For TaCu (WC type), the thickness of a film with (11-20) faces giving a density of states near the Fermi level of 0.82 states/eV per atom within 0.02 states/eV per atom is located with PBE calculations in CP2K. Runs are restricted to 5.6, 7, 8.4 and 9.8 Å, and no other settings can be used.

The calculation at 7 Å yields 1.03 states/eV per atom.

Too high. A second run at 9.8 Å is needed to establish the direction and gives 0.81 states/eV per atom.

This is within the tolerance, and the search ends.